A wanted effective electron mass among crystals that contain magnesium

We look for an effective electron mass of 0.194 mₑ, within 0.010 mₑ, among 12 crystals that contain magnesium. Each candidate is calculated in turn with PBEsol in the unnamed code.

The table below collects the minimum direct gap for every candidate, as found in earlier calculations.

```
candidate    structure  minimum direct gap (eV)
MgSc2HfO6        P-3m1                    3.443
MgZn2CdS4         P3m1                    1.611
KLuMgH6           P3m1                    2.131
Mg2Cd2Te3Se         C2                    1.367
KMgScN2          P-4m2                    2.411
Mg2AlInO5     P6_3/mmc                    2.610
MgPb2Te2Se      I4/mmm                    0.960
SrMgC4            Cmmm                    2.555
MgSb2O6           C2/m                    1.396
Mg2InAgS4        I-42m                    1.620
MgZn5S6           Pmm2                    2.212
MgZnAsF           P3m1                    1.093
```

Among crystals that contain magnesium, a larger minimum direct gap has mostly gone with a larger effective electron mass in earlier results. The search uses this to pick candidates. Candidate 1 is Mg2Cd2Te3Se. The calculation gives 0.126 mₑ. The value falls short, so the next choice is MgZn2CdS4, with a larger minimum direct gap of 1.611 eV. It comes out at 0.174 mₑ. Through the last two results a straight line suggests a minimum direct gap near 1.713 eV. Mg2InAgS4, at 1.620 eV, is the nearest of the remaining candidates and gives 0.199 mₑ. So this crystal meets the target 0.194 mₑ, and no further candidates need to be checked.